Finding the biaxial strain in the (0001) plane at which Ru (hcp) reaches a chosen Fermi velocity

Using VASP with HSE06, several runs were made to find the biaxial strain in the (0001) plane at which Ru (hcp) has a Fermi velocity of 9.00 ×10⁵ m/s, allowing a difference of 0.03 ×10⁵ m/s. Calculations can only be carried out at the following settings: -1.6, -0.8, 0, +0.8 and +1.6 %.

At 0 %, the first calculation gives 9.34 ×10⁵ m/s.

Because the result is too high and the direction is not yet known, a second run is made at -0.8 %. This gives 9.44 ×10⁵ m/s.

The last step went the wrong way, so the next run is at +1.6 %, on the other side. It gives 9.02 ×10⁵ m/s.

The result is within the tolerance, so the search is complete after three runs.